Finding the pressure that gives BeSe (zinc blende) a target density

We search for the pressure that sets the density of BeSe (zinc blende) to 4.622 g/cm³ within 0.030 g/cm³. Each run uses r2SCAN in VASP 6.6.1. Calculations are available only at 0, 4, 8 and 12 GPa.

Our first run uses 12 GPa and returns 4.775 g/cm³. The current result is too high. It is known that pressure raises the density. This points to 8 GPa, which yields 4.613 g/cm³. The search is complete after two runs, as this result lies within the tolerance.